The strain along a shortest lattice vector under uniaxial stress at which the minimum direct gap of WMo3S8 (single layer) reaches 1.43 eV, within 0.01 eV, was determined from GFN1-xTB calculations performed with tblite. The search is limited to the values 0, +1.5, +3 and +4.5 %, at which calculations can be performed.

The search was started at 0 %, where 1.57 eV was found.

The first run sat at the edge of the available settings and exceeded the target. The search therefore moved inward to +1.5 %, where the result was 1.50 eV.

A straight line through the last two runs reaches the target at about +3.0 %. The nearest available setting, +3 %, gave 1.43 eV.

This result agrees with the target within the tolerance, so that no further runs were required.

All runs described above are listed in the following table in the order in which they were performed.

| strain (%) | minimum direct gap (eV) |
|---|---|
| 0 | 1.57 |
| 1.5 | 1.50 |
| 3 | 1.43 |